## Tuning the mean nearest-neighbour distance of AlGa2InS6 (R3) by shear strain between [0001] and [1-100]

Using VASP with PBEsol, runs at several values of the shear strain between [0001] and [1-100] are made until the mean nearest-neighbour distance of AlGa2InS6 (R3) is within 0.0006 Å of 2.3828 Å. Runs are available only at the following settings: 0, +1.8, +3.6 and +5.4 %.

Starting at 0 %, the calculation gives 2.3948 Å. Since the first value, taken at one end of the available settings, was too high, the remaining candidates all lie on a single side. Next comes +1.8 %, and it gives 2.3922 Å. The last step went the right way but not far enough, so the next run goes further, to +3.6 %. It gives 2.3880 Å. From a straight line through the two latest results, the target should be reached at roughly +5.8 %. At +5.4 %, the nearest setting available, the result is 2.3828 Å. The result lies within the tolerance, and the search is finished.